Aim: among 16 crystals that contain gallium, find one with a band gap of 1.1 eV, within 0.1 eV. Candidates are calculated one by one with r2SCAN in VASP. The structures were relaxed beforehand with LDA, a different method. The table gives the known mean atomic mass for every candidate.

```
candidate   structure  mean atomic mass (u)
Ga5Sb4As          R3m                    91
AlGaO3           C2/m                    29
GaIn2P3            Cm                    65
Ga4Sb2AsP        Ama2                    79
Ga3InAs2P2       Amm2                    67
GaIn3O6            R3                    51
Al2GaAsN2       I-4m2                    38
GaSiGe2            P2                    61
Al2GaInS6          R3                    43
Ga2O3            R-3c                    37
Ga5AsP4           R3m                    55
Ga5AsN4           R3m                    48
GaSb7As8           Pm                    95
YScGa10Pt2       Pmmm                    87
Ga3Te           Fm-3m                    84
AlGa2Sb3         P3m1                    89
```

For crystals that contain gallium, earlier results suggest that the band gap is mostly smaller where the mean atomic mass is higher, so the choice follows the mean atomic mass.

AlGa2Sb3 comes first. Its band gap is 0.8 eV. The result is too low. Next comes Ga3Te, whose mean atomic mass is lower (84 u). It gives 0.0 eV. Moving away from the target, Ga3Te shows that mean atomic mass is not the only factor. The search goes on. To go up, the next choice is Ga3InAs2P2, whose mean atomic mass of 67 u is lower. It gives 1.1 eV. This crystal is the one the search was looking for.